For CrGeTe3 (single layer), we look for the biaxial strain in its plane at which the electron affinity comes to 4.663 eV, allowing a deviation of 0.006 eV. Each run uses PBE in SIESTA 5.4.2. Calculations are available only at the following settings: 0, +1.2, +2.4 and +3.6 %.

Starting at +2.4 %, the calculation yields 4.579 eV. The value is too low, but one result does not show the direction. A second run at +3.6 % gives 4.661 eV. We have reached the target of 4.663 eV within the tolerance, so we stop.